We want the mean nearest-neighbour distance of MgZnO2 (R3m) to come to 1.933 Å, within 0.002 Å, by changing the pressure. Calculations with PET-MAD-S 1.6 in UPET 0.3.1 show when it does. Only the settings 0, 2, 4 and 8 GPa are available for runs.

At 0 GPa, the first result is 1.968 Å. The current value is too high. Since pressure usually brings the atoms closer together, we choose 2 GPa, and the result is 1.958 Å. From the last two runs, a linear estimate puts the target at about 7.0 GPa. At 8 GPa, the nearest available setting, the result is 1.933 Å. That is close enough to the target of 1.933 Å, and we are done after three runs.

For reference, the table gives every run in the order in which it was done.

<table>
<tr><th>pressure (GPa)</th><th>mean nearest-neighbour distance (Å)</th></tr>
<tr><td>0</td><td>1.968</td></tr>
<tr><td>2</td><td>1.958</td></tr>
<tr><td>8</td><td>1.933</td></tr>
</table>